Screening crystals of three elements for a target minimum direct gap

Calculations with optPBE-vdW in VASP 6.6.1 were run on one candidate at a time to find which of 13 crystals of three elements had a minimum direct gap of 1.5 eV, within 0.1 eV. Earlier calculations had already given formation energy for every candidate. These values are listed below.

```
candidate         structure  formation energy (eV/atom)
SiPbO3     cubic perovskite                      -1.952
SiSbTe3                 R-3                      -0.116
Mg2TaN3                C2/m                      -1.281
AlAgTe2               I-42d                      -0.371
MgZnTe2                P3m1                      -0.685
Sb2TeSe2                R3m                      -0.234
SnPb3O6                  R3                      -1.372
KInO2                  R-3m                      -1.472
Al5InSb6               C222                      -0.206
NbAlO4             P2_12_12                      -3.021
InAgO2                 R-3m                      -1.209
LuCuO2                 R-3m                      -2.570
ZnBeTe2                P3m1                      -0.398
```

Earlier results for crystals of three elements showed that those with a higher formation energy mostly had a smaller minimum direct gap. This guided the choice of candidates.

InAgO2 was calculated first and gave 0.9 eV. To bring the value up toward the target, SiPbO3 was taken next for its lower formation energy of -1.952 eV/atom. The result was 3.3 eV. A straight line through the last two results gave about -1.395 eV/atom for the formation energy at the target. The candidate left closest to this was SnPb3O6, at -1.372 eV/atom, and it gave 1.8 eV. The last two results, joined by a straight line, suggested a formation energy of about -1.256 eV/atom. The next run was therefore for Mg2TaN3, at -1.281 eV/atom, and gave 1.5 eV. With a result within the tolerance around the target of 1.5 eV, this crystal was taken as the match after four runs.